**Determination of the strain along [111] under uniaxial stress at which ZnTe (zinc blende) attains a specified phonon-limited hole mobility at 300 K**

The task is to find the strain along [111] under uniaxial stress at which ZnTe (zinc blende) has a phonon-limited hole mobility at 300 K of 217 cm²/(V s), to within 8 cm²/(V s). The answer is sought through PBEsol calculations in Quantum ESPRESSO 7.5. Mobilities combine HSE06 bands (VASP) with GGA electron–phonon couplings (Quantum ESPRESSO). The available runs are limited to the settings 0, +1, +2 and +3 %.

A first run at 0 % gives 168 cm²/(V s). The search began at the end of the range. That first value was too low. So the remaining settings all lie on one side. Next comes +2 %, which gives 236 cm²/(V s). A linear estimate from the last two results places the target near +1.4 %. The closest setting that can be used is +1 %, which yields 196 cm²/(V s). The target of 217 cm²/(V s) lies between the results for +1 % and +2 %, which are neighbouring settings, but neither falls within the tolerance. The closer of the two is +2 %, at 236 cm²/(V s). A linear interpolation between them reaches the target at about +1.5 %.